### The shear modulus of crystals of three elements compared with a target value

Among 11 crystals of three elements, the question is which has a shear modulus of 102.35 GPa, within 5.00 GPa. To answer it, candidates are calculated in turn with PET-OMAD-S+D3(BJ) in UPET.

Values of the volume per atom for all candidates, known from earlier calculations, are given here.

```
candidate,volume per atom (Å³)
SrSnO3 (cubic perovskite),13.125
Zr3Si3N8 (C2),11.514
MgZnSe2 (P6_3mc),23.423
Ga5SbAs4 (Cm),22.996
BaHfS3 (P4mm),23.511
GaAlP2 (R3m),19.760
Si4SnC5 (P3m1),11.197
B4AsN3 (P-43m),7.591
GeSnO4 (Cmmm),10.634
GaInSb2 (F-43m),30.401
Cu2BrCl (P-4m2),19.381
```

To choose among the candidates, we use what earlier results for crystals of three elements show: a larger volume per atom mostly comes with a lower shear modulus.

We begin with Zr3Si3N8. Its shear modulus comes out as 67.97 GPa. That is too low, so the next candidate has a smaller volume per atom: B4AsN3, with 7.591 Å³. It gives 214.69 GPa. Joining the last two results by a straight line, the target falls at a volume per atom of roughly 10.595 Å³. Among those left, GeSnO4 with 10.634 Å³ is nearest, and its result is 99.14 GPa. That is within the tolerance of the target, and this crystal is the one we wanted.